### Tuning the volume per atom of InHF2 (P4/mmm) through the biaxial strain in the (001) plane

The aim of this part of the work was to locate the biaxial strain in the (001) plane for which the volume per atom of InHF2 (P4/mmm) equals 16.293 Å³ within a tolerance of 0.030 Å³. The calculations were carried out with PBEsol in ABINIT 10.8.3. Since runs are possible only at -2.4, -1.6, -0.8 and 0 %, the answer is restricted to these values.

An initial calculation at -0.8 % yields 16.079 Å³. It is known that stretching a crystal usually gives it more volume. As the current result was too low, this pointed to 0 % as the next setting, and the run there gave 16.309 Å³. The result is thus within the tolerance, and the search concluded after two runs in total. Interpolation between the existing runs indicates that exactly 16.293 Å³ corresponds to a setting of about -0.056 %.